### Setting the band gap of Zn2Cd2HgS5 (Cm) by share of S replaced by Se

This search finds the share of S replaced by Se that gives Zn2Cd2HgS5 (Cm) a band gap of 0.43 eV, within 0.03 eV. Each run is a PBE calculation in VASP 6.6.1. No setting other than 0, 20, 60, 80 and 100 % can be run.

At 20 %, the first run yields 0.74 eV. This is too high, and a single run does not show which way to go. A second run at 0 % gives 0.87 eV. The linear estimate from the last two runs is about 68 %. The closest setting available is 60 %, which gives 0.42 eV. That result meets the target of 0.43 eV within the tolerance. The search stops after three runs.

For reference, the full set of runs follows in chronological order.

```
share replaced (%)  band gap (eV)
20                           0.74
0                            0.87
60                           0.42
```